This search looks for the strain along [010] under uniaxial stress that gives SnSeS (Cc) a band gap of 1.965 eV, with a tolerance of 0.004 eV. All runs use r2SCAN in GPAW. Runs are available only at -1.6, -0.8, 0, +0.8 and +1.6 %.

The first run, at 0 %, gives 1.945 eV. Since the value is too low and its trend unknown, the next run goes to -1.6 % and gives 1.903 eV. By a straight line through the two latest values, the target lies at about +0.76 %. At +0.8 %, the nearest setting, the result is 1.966 eV. After three runs, the setting +0.8 % gives 1.966 eV, which meets the target of 1.965 eV.